### Finding the pressure that gives Si3Ge2SnN8 (Pm) a desired lattice parameter c

At which pressure does the lattice parameter c of Si3Ge2SnN8 (Pm) come to 7.78 Å, within a tolerance of 0.01 Å? To answer this, a series of PBEsol calculations was run in VASP 6.6.1. Calculations are available only at 0, 5, 10 and 15 GPa, so the answer can be given only in terms of these settings.

At 0 GPa, the initial run produces 7.97 Å. The present value is too high. Given that pressure usually shortens the lattice parameters, the appropriate step is towards 5 GPa, and the run at that setting returned 7.87 Å. A linear estimate from the two latest runs gives about 9.5 GPa for the target, and the nearest available setting, 10 GPa, produces 7.78 Å. No further calculation is required, as this result already lies within the tolerance.